Finding the pressure that gives HfTaSnS6 (P3m1) the wanted volume per atom

We look for the pressure that gives HfTaSnS6 (P3m1) a volume per atom of 19.2 Å³, within 0.1 Å³. Each run is a PBE+D3(BJ) calculation in GPAW. Pick the setting from this list: 0, 1, 2, 3 and 4 GPa. Other values cannot be run.

The first run is at 0 GPa. It gives 20.8 Å³. The current value is too high. Because pressure lowers the volume per atom, the next setting is 1 GPa. This run gives 20.3 Å³. A linear estimate from the last two runs gives about 3.2 GPa. The nearest setting available is 3 GPa. There we get 19.5 Å³. A straight line through the last two runs reaches the target at about 3.8 GPa. The nearest available setting is 4 GPa. It gives 19.2 Å³. We are close enough to 19.2 Å³ now, so we stop. In total we made four runs.

The table below lists all runs in the order in which they were made.

| pressure (GPa) | volume per atom (Å³) |
|---|---|
| 0 | 20.8 |
| 1 | 20.3 |
| 3 | 19.5 |
| 4 | 19.2 |